Crystals that contain osmium: identification of a crystal with a specified formation energy

One candidate at a time, PBE+U calculations in VASP 6.6.1 are used to find which of 13 crystals that contain osmium reaches a formation energy of −2.418 eV/atom, to within 0.100 eV/atom.

The mean atomic mass, already known, is listed for each candidate:

```
candidate     structure  mean atomic mass (u)
Co2Os2O7          Fd-3m                  55.5
Ba2VOsO6          P-3m1                  61.2
Gd2OsSi3       P6_3/mmc                  98.2
GdOsB4             Pbam                  65.1
La5MnOs3O16         P-1                  63.0
GdOs4B4          P4_2/n                 106.8
La4Fe2Os4O19       I222                  59.7
Ba4VOs2O12         R-3m                  61.7
GdOs2As2         P4/nmm                 137.5
GdFe6Os4Mo2        Immm                 111.2
GdHoOs             Pnma                 170.8
Ca2VOsO6         P2_1/c                  41.7
EuGa3Os           Pm-3m                 110.3
```

The selection was guided by earlier results for crystals that contain osmium, according to which those with a higher mean atomic mass mostly have a higher formation energy.

The first candidate is Ba2VOsO6. Its formation energy comes out as −2.546 eV/atom. Since the result is too low, GdOsB4 follows, its mean atomic mass being higher at 65.1 u. It gives −0.529 eV/atom. Too high. Next is Ba4VOs2O12, whose mean atomic mass is lower (61.7 u). Result: −2.493 eV/atom. This result meets the target of −2.418 eV/atom, so the crystal sought has been found, after three runs.